### A search by mean nearest-neighbour distance among crystals that contain lithium

Search among 11 crystals that contain lithium for a mean nearest-neighbour distance of 1.8275 Å, within 0.0400 Å. Each mean nearest-neighbour distance is calculated separately, with PET-OMat-S in UPET. The mean atomic mass of each candidate is already known:

```
candidate     structure  mean atomic mass (u)
K3Na3Li6As4          Cm                    33
LiMgAuSn          F-43m                    87
CsLi3S2           P-3m1                    36
LiAsF6              R-3                    24
LiScAs2O7            C2                    29
LiIn2CuSe4          I-4                    77
SrCa3LiGaAs4         Cm                    58
Li2Cr3SeO8         R-3m                    27
NaLiH2S2           Pccm                    16
LiNb2AgO6           R32                    40
LiAuIr             Imma                   132
```

Earlier results for crystals that contain lithium show a trend. Those with a higher mean atomic mass mostly have a larger mean nearest-neighbour distance. This guides the choice. The first candidate is Li2Cr3SeO8. Its mean nearest-neighbour distance comes out at 1.9713 Å. The result is above the target. So the next pick is NaLiH2S2, with a lower mean atomic mass of 16 u. It gives 1.7945 Å. The result is within the tolerance. The search ends with this crystal.